I wanted to know at which biaxial strain in the (0001) plane the volume per atom of Ce2SO2 (P-3m1) would come to 18.613 Å³, within 0.030 Å³. This was worked out with SevenNet-l3i5 calculations in SevenNet 0.13.0. Calculations could be done only for the settings 0, +1, +2 and +3 %, and no values between or beyond these were available.

The first run, at +2 %, gave 18.845 Å³.

At this point the value was too high. From physics, stretching a crystal usually gives it more volume. Following this, +1 % was run next and gave 18.629 Å³.

This met the target of 18.613 Å³ within the tolerance, so the search was complete.